Which of 15 crystals of space group Imm2 that contain selenium has a Young's modulus of 29.71 GPa, within 2.00 GPa? We calculate the Young's modulus for one candidate at a time, with PET-OMAD-S in UPET.

Here is the formation energy of each candidate, as known from earlier calculations.

| candidate | formation energy (eV/atom) |
|---|---|
| Cd4HgTe3Se2 | -0.393 |
| BiSb3Te5Se | -0.053 |
| Cd5TeSe4 | -0.521 |
| Zn2HgSeS2 | -0.571 |
| Cd2HgSe2S | -0.448 |
| MgCd4Se4S | -0.718 |
| Zn7Se6S | -0.692 |
| Cd3TeSeS | -0.504 |
| ZnCdHgSe3 | -0.466 |
| Hg3TeSeS | -0.159 |
| Zr8Te3SeN8 | -1.621 |
| In3BiTe4Se2 | -0.187 |
| Zn5TeSe4 | -0.608 |
| MgCd2Se2S | -0.822 |
| Zn3TeSeS | -0.598 |

Among crystals of space group Imm2 that contain selenium, a higher formation energy mostly goes with a lower Young's modulus, as earlier results show. This guides our next pick.

The search begins with ZnCdHgSe3, at a Young's modulus of 49.20 GPa. Above the target. Next comes In3BiTe4Se2, with a higher formation energy of -0.187 eV/atom. It gives 36.41 GPa. This is too high. So we pick a crystal with a higher formation energy: Hg3TeSeS, with -0.159 eV/atom. It gives 31.77 GPa. The result lies above the target. The next candidate needs a higher formation energy. We take BiSb3Te5Se (-0.053 eV/atom) and get 29.31 GPa. This is the crystal we are looking for, so the search ends.